## Locating the biaxial strain in the (0001) plane at which InBP2 (R3m) reached the desired volume per atom

For InBP2 (R3m), the aim was to find the biaxial strain in the (0001) plane at which the volume per atom came to 17.1 Å³, to within 0.1 Å³. This was done by calculations with PET-OMAD-S, using UPET 0.3.1. No settings other than -3.6, -2.4, -1.2 and 0 % could be used for the runs.

The first run, at 0 %, gave 17.8 Å³. So far the result had been too high. It is known that stretching a crystal usually gives it more volume. The search therefore moved to -1.2 %, and this gave 17.4 Å³. By a linear estimate through the last two points, the target lay at about -2.1 %. At -2.4 %, the nearest setting that could be used, the result was 17.1 Å³. With 17.1 Å³ at -2.4 %, the target was met, and no further runs were needed. The search had taken three runs.